I searched 11 crystals of space group Pnma for a linear thermal expansion coefficient at 300 K of 20.1 ×10⁻⁶/K within 0.5 ×10⁻⁶/K. The linear thermal expansion coefficient at 300 K of each candidate was computed individually with PBEsol in VASP.

For each candidate, the bulk modulus was already available from earlier calculations. These values are as follows.

| candidate | bulk modulus (GPa) |
|---|---|
| TlAgS | 31.0 |
| Mg2Ge | 55.2 |
| HfNiSi | 186.6 |
| TiPdSi | 182.3 |
| MoP | 221.8 |
| BaBr2 | 28.4 |
| TiPtSi | 205.9 |
| LaGe | 70.7 |
| TiCu | 134.4 |
| SrH2 | 40.8 |
| TiNiSi | 186.7 |

For crystals of space group Pnma, earlier results indicate that the linear thermal expansion coefficient at 300 K is mostly smaller where the bulk modulus is higher. I chose the candidates accordingly. I began with TiNiSi, which gave 8.1 ×10⁻⁶/K. With the result too low, a lower bulk modulus was called for, and Mg2Ge (55.2 GPa) came next, giving 20.2 ×10⁻⁶/K. Its value matches the target of 20.1 ×10⁻⁶/K within the tolerance, so this is the crystal I was looking for.